Target: a linear thermal expansion coefficient at 300 K of 3.32 ×10⁻⁶/K for InP (zinc blende), within 0.07 ×10⁻⁶/K. Setting to vary: share of In replaced by Al. Each value is calculated with PBEsol in Quantum ESPRESSO 7.5. Runs are possible only at 0, 25, 50, 75 and 100 %.

The search begins at 100 %, where the value is 2.96 ×10⁻⁶/K. As the first run was made at an end of the range and fell short, there is just one direction left to explore. Trying 50 % gives 3.67 ×10⁻⁶/K. The linear estimate from the last two runs is about 75 %. We take 75 %, the closest available setting. The result is 3.32 ×10⁻⁶/K. That is close enough to 3.32 ×10⁻⁶/K. We stop here.